Which biaxial strain in the (11-20) plane gives TaAgN2 (R-3m) a minimum direct gap of 1.494 eV, within 0.004 eV? This is determined with r2SCAN in VASP 6.6.1. Calculations can be run at -0.5, 0, +0.5 and +1 % only.

Starting at 0 % gives 1.477 eV. The result lies below the target, and a single run gives no direction. The run at -0.5 % gives 1.428 eV. The last step went the wrong way. On the other side, +0.5 % gives 1.494 eV. This is within the tolerance. The search is complete after three runs.